The question is at what biaxial strain in the (010) plane the mean nearest-neighbour distance of KBa4Sb3O (I4/mcm) equals 2.8818 Å, give or take 0.0007 Å. Each run is a SevenNet-l3i5 calculation in SevenNet 0.13.0. Keep in mind that runs are restricted to -2.25, -1.5, -0.75 and 0 %.

The search begins at −1.5 %, with a result of 2.8867 Å. So far the result is too high. We know that stretching a crystal usually moves its atoms apart. That points to −2.25 %, which gives 2.8819 Å. That is within the tolerance, so the search stops here.